This run series determines the biaxial strain in the (001) plane at which the density of FeC5O5 (C2/c) reaches 1.924 g/cm³, within 0.004 g/cm³. Each run is an r2SCAN+D3(BJ) calculation in the unnamed code. Calculations are restricted to the settings -2, -1, 0, +1 and +2 %.

The search starts at -1 %. The result is 1.987 g/cm³. The value so far is too high. Since stretching a crystal usually lowers its density, the next setting is taken from the side this points to. That setting is +1 %. It gives 1.946 g/cm³. The last two results define a straight line. This line meets the target at about +2.1 %. The next run uses the nearest setting, +2 %, and gives 1.925 g/cm³. This value lies within the tolerance. The search is complete after three runs.